The question was at which biaxial strain in the (100) plane the in-plane stress of CuSnH12N2O6 (P-1) reached 2.321 GPa, within 0.300 GPa. We answered it with r2SCAN+D3(BJ) calculations in VASP. The available settings were -3, -1.5, +1.5 and +3 %. No others could be used.

A first run at −3 % came out at −3.763 GPa. So far the result was too low. It is known that more stretching needs more tensile stress. That pointed to +1.5 % as the next setting. The run gave 1.395 GPa. A linear estimate put the target at about +2.3 %. The next run used +3 %, the nearest setting. Result: 2.477 GPa. The target was 2.321 GPa, and this result fell within the tolerance. The search ended.